Selecting from crystals of space group Cmcm by Sommerfeld coefficient

Among 16 crystals of space group Cmcm, we look for one with a Sommerfeld coefficient of 0.800 mJ/(K²·mol of atoms), within 0.080 mJ/(K²·mol of atoms). Each candidate is calculated in turn, using PBEsol+DMFT in w2dynamics 1.1.5 on the bands of Quantum ESPRESSO 7.5. Structural relaxation was carried out earlier with r2SCAN and not repeated for these calculations. DMFT describes the paramagnet at 600 K. For reference, the table below lists the quasiparticle mass enhancement of every candidate, taken from earlier calculations.

```
candidate  mass enhancement
Ta3Ru                 1.024
TiSi                  1.143
TiB                   1.139
Al2Ru                 1.121
Ni2W                  1.193
Rh2W                  1.094
VGa                   1.368
TiSi2                 1.099
NiCu2                 1.558
SrPdS2O               1.139
NiB                   1.164
MoSi2                 1.056
Ti3Ru                 1.175
TiCu2                 1.371
VCo2SiGe              2.612
NbB                   1.068
```

For crystals of space group Cmcm, previous results suggest that the Sommerfeld coefficient is mostly larger where the quasiparticle mass enhancement is larger. The choice is guided by this.

We start with TiSi, whose Sommerfeld coefficient comes out as 0.913 mJ/(K²·mol of atoms).

That is too high, so next we take a crystal with a smaller quasiparticle mass enhancement: TiSi2, whose quasiparticle mass enhancement is 1.099. It gives 0.603 mJ/(K²·mol of atoms).

To bring the value up, we pick TiB, whose quasiparticle mass enhancement of 1.139 is larger. This yields 1.345 mJ/(K²·mol of atoms).

The result lies above the target. We therefore move to Al2Ru, with a smaller quasiparticle mass enhancement of 1.121, and obtain 0.803 mJ/(K²·mol of atoms).

So this crystal is the answer, matching 0.800 mJ/(K²·mol of atoms) closely enough.